Solution: a crystal among crystals of four elements with a set bulk modulus

Which of 12 crystals of four elements has a bulk modulus of 176.08 GPa, within 6.00 GPa? The bulk modulus is calculated with PET-OMat-S in UPET, one candidate at a time.

Earlier calculations give the mean nearest-neighbour distance of each candidate, as listed in the table below.

```
candidate   structure  mean nearest-neighbour distance (Å)
MnFe3CoNi3      P-4m2                                 2.49
ZnIn2SeS3          Cm                                 2.43
Pd4Ge2SnPb       P2_1                                 2.61
V12FeCoNi2       Fm-3                                 2.38
K4ZnSeC           R3m                                 2.70
NbVAsP           Imm2                                 2.50
La4CdS6O       P6_3mc                                 2.59
ZnHg2SeS2        Imm2                                 2.46
SrNiCuAs2       I-4m2                                 2.60
Y3Sc2Al2N7        R3m                                 2.26
LiInPtPb        F-43m                                 2.96
Hf2NbFeO8        Cmm2                                 2.03
```

Earlier results for crystals of four elements show that those with a larger mean nearest-neighbour distance mostly have a lower bulk modulus. This guides the choice.

Our first choice is Hf2NbFeO8, and its bulk modulus is 195.32 GPa. This is too high, so the next candidate should have a larger mean nearest-neighbour distance: Y3Sc2Al2N7, with 2.26 Å. It gives 178.14 GPa. Since this result lies within the tolerance, this crystal is the one sought.